This section searches 15 crystals of four elements for a mean nearest-neighbour distance of 2.23 Å ± 0.04 Å. Calculations use PBE in GPAW, one candidate at a time. Mean atomic mass of the candidates, known in advance:

| candidate | mean atomic mass (u) |
|---|---|
| ZrNiRuSi2 (I-4m2) | 61.4 |
| InAgAu2Sn (P3m1) | 147.1 |
| AlIn2SbAs2 (P3m1) | 88.0 |
| Sr2ZrTiO6 (I4/m) | 41.0 |
| LiIn2AgTe4 (I-4) | 106.9 |
| MgNbOs2C4 (P4mm) | 68.2 |
| MoSiH2O6 (R-3) | 22.2 |
| NaHgAsS3 (Cc) | 65.8 |
| Hf2Ta3WC6 (C2) | 96.3 |
| Al2In4Sb3N3 (Cm) | 76.7 |
| Al8CoCuPt2 (Cmmm) | 60.7 |
| KScSn2O6 (P4/mmm) | 41.7 |
| GaAuSeS (I2_12_12_1) | 94.4 |
| RbScFeN2 (P-4m2) | 42.9 |
| TiNbAlC (P-3m1) | 44.9 |

Earlier results for crystals of four elements show that those with a higher mean atomic mass mostly have a larger mean nearest-neighbour distance. This guides the choice of candidates. InAgAu2Sn is calculated first. Result: 2.81 Å. The value is too high. GaAuSeS, whose mean atomic mass is lower at 94.4 u, is calculated next and gives 2.42 Å. Fitting a straight line to the last two points gives a mean atomic mass of about 68.7 u. MgNbOs2C4, at 68.2 u, is the nearest match left. It yields 1.76 Å. A straight line through the last two results puts the target at a mean atomic mass of about 86.9 u. Of the candidates left, AlIn2SbAs2 comes nearest, at 88.0 u, and it gives 2.62 Å. Linear estimate from the last two results: mean atomic mass ≈ 79.0 u. Nearest remaining candidate: Al2In4Sb3N3 (76.7 u), result 2.23 Å. The result matches 2.23 Å, so this crystal is the one sought. The search ends after five runs.